# Picking one of the crystals that contain calcium by its minimum direct gap

Our goal is a crystal with a minimum direct gap of 1.205 eV, within 0.200 eV, among 14 crystals that contain calcium. With r2SCAN in VASP, we calculate one candidate at a time until we find one. For every candidate the formation energy is known from earlier calculations, and the table below summarises these values.

| candidate | formation energy (eV/atom) |
|---|---|
| SrCaSn2O6 (Imm2) | −2.500 |
| BaCaZrTiO6 (P4mm) | −3.483 |
| BaCaF4 (R-3m) | −4.145 |
| CaCu2GeSe2S2 (C2) | −0.803 |
| KCaI3 (P4/mbm) | −1.902 |
| CaSiF6 (Fm-3m) | −3.765 |
| Ca4Bi2O (I4/mmm) | −1.739 |
| Ca3Zn2CdSe3S3 (P31m) | −1.439 |
| CaTi2PbO6 (I-42m) | −3.005 |
| Ca2TeSe (R3m) | −1.808 |
| SrCaAsCl (Pmmm) | −1.864 |
| CaPbF6 (Fm-3m) | −2.906 |
| CsCaI3 (Cmcm) | −1.994 |
| Ca2GaCuTe4 (I-42m) | −0.886 |

Among crystals that contain calcium, earlier results show that the minimum direct gap is mostly smaller when the formation energy is higher, which gives us a sensible order in which to test the candidates. The calculation for Ca3Zn2CdSe3S3, our first candidate, yields 2.043 eV. Because the value is above the target, we look for a higher formation energy and take Ca2GaCuTe4 (−0.886 eV/atom). Its result is 1.177 eV. The search among the crystals is complete, since this one meets the target of 1.205 eV.